To find which of 12 crystals that contain magnesium reaches an effective electron mass of 0.126 mₑ, to within 0.010 mₑ, the candidates go through PBEsol calculations in CP2K one at a time. Earlier calculations supply one number per candidate, the band gap:

```
candidate	structure	band gap (eV)
BaMgSO	Cmcm	2.55
MgZn4SeS4	R3m	1.41
MgSeO4	Cmcm	2.92
K2BaMgP2O8	P-3m1	5.16
Mg2GeSnS6	R3	0.78
Mg4SiSnO8	F-43m	2.94
MgZn3Se4	P3m1	1.26
Mg2GeSnP4	I-4	1.32
Mg3MnO4	C2/m	1.46
Mg2SiO4	I-42d	4.48
MgZnGeSnO6	R3	1.88
MgAl2Ga2CdO8	Imm2	2.59
```

A pattern from earlier results for crystals that contain magnesium helps here: those whose band gap is larger mostly have an effective electron mass that is larger.

For Mg3MnO4, the first candidate, the result is 0.325 mₑ.

The result lies above the target. We move to a crystal with a smaller band gap, MgZn3Se4 (1.26 eV), and get 0.099 mₑ.

The result is too low. Aiming higher, we pick a candidate with a larger band gap, namely MgZn4SeS4 with 1.41 eV, and obtain 0.157 mₑ.

The result is too high. Aiming lower, we pick a candidate with a smaller band gap, namely Mg2GeSnP4 with 1.32 eV, and obtain 0.129 mₑ.

That is close enough to the target to end the search, after four runs, with this crystal.